The question was at which biaxial strain in the (10-10) plane the in-plane stress of YZnGaO4 (R3m) comes to -1.7 GPa, within 0.4 GPa. We answered it with PBEsol calculations in VASP 6.6.1. The accessible settings are restricted to -1.6, -0.8, +0.8 and +1.6 %.

We started at +1.6 % and obtained 3.7 GPa.

So far the result is too high. It is known that more stretching needs more tensile stress. The search therefore moves to -0.8 %. There the value is -1.9 GPa.

This lies within the tolerance of the target value. No further runs are needed.